The search concerns 14 crystals that contain copper, and the goal is a formation energy of -1.49 eV/atom, within 0.08 eV/atom. With MACE-MPA-0 in MACE, the candidates are calculated one at a time. Each candidate has a mean nearest-neighbour distance known from earlier calculations. These values appear in the following table.

| candidate | mean nearest-neighbour distance (Å) |
|---|---|
| NbCo2Cu (P4/mmm) | 2.562 |
| Mg2CuCl2O2 (I4/mmm) | 2.244 |
| Ba3SrCu4O8 (Cm) | 2.080 |
| Al2GaCu2 (P3m1) | 2.475 |
| Mg2ZnCuO4 (Pmmm) | 2.120 |
| CoCu (Cmmm) | 2.443 |
| AlCu5Au2 (I4/mmm) | 2.578 |
| GaCuO2 (R3m) | 1.916 |
| LiTa2CuO6 (R32) | 2.013 |
| GaCuO2 (P6_3/mmc) | 1.909 |
| Al8Co3Cu3Pt2 (Pmm2) | 2.516 |
| Co3Cu (P-6m2) | 2.466 |
| Cu2GeO2 (C2/c) | 1.920 |
| Mg2CuO3 (P-3m1) | 2.124 |

Among crystals that contain copper, a larger mean nearest-neighbour distance has mostly gone together with a higher formation energy in earlier results, and the search makes use of this.

The first candidate is Co3Cu, whose formation energy comes out at 0.06 eV/atom. This is too high, so a crystal with a smaller mean nearest-neighbour distance comes next: Ba3SrCu4O8, with 2.080 Å. It gives -1.78 eV/atom. A linear estimate from the two latest results places the target near a mean nearest-neighbour distance of 2.141 Å. Among the remaining candidates, Mg2CuO3 (2.124 Å) is closest, and its result is -2.01 eV/atom. With Mg2CuO3, the result departs from the target rather than approaching it. This shows that the mean nearest-neighbour distance is not all that matters, and the search continues. With the last value too low, Mg2CuCl2O2 is taken next, as its mean nearest-neighbour distance (2.244 Å) is larger. The calculation yields -1.54 eV/atom. Since this falls within the tolerance, the search is complete and this crystal is the answer.